**Volume per atom of AlBN2 (P-4m2) tuned by biaxial strain in the (001) plane**

Task: find the biaxial strain in the (001) plane at which the volume per atom of AlBN2 (P-4m2) reached 7.90 Å³, within 0.01 Å³. Calculations were run with PBEsol in VASP 6.6.1. Settings available for the runs: -1.5, -1, -0.5 and 0 %. Nothing in between could be run.

Run 1 was made at 0 % and gave 8.06 Å³. The value so far was too high. Since stretching a crystal usually gives it more volume, the next run used -0.5 %, on the side this pointed to, and gave 8.01 Å³. A straight line through the last two runs reached the target at about -1.60 %. The nearest available setting was -1.5 %, which gave 7.90 Å³. The search ended here, since the result was inside the tolerance. Total: three runs.

The full list of runs, in order of execution, is given below.

| strain (%) | volume per atom (Å³) |
|---|---|
| 0 | 8.06 |
| -0.5 | 8.01 |
| -1.5 | 7.90 |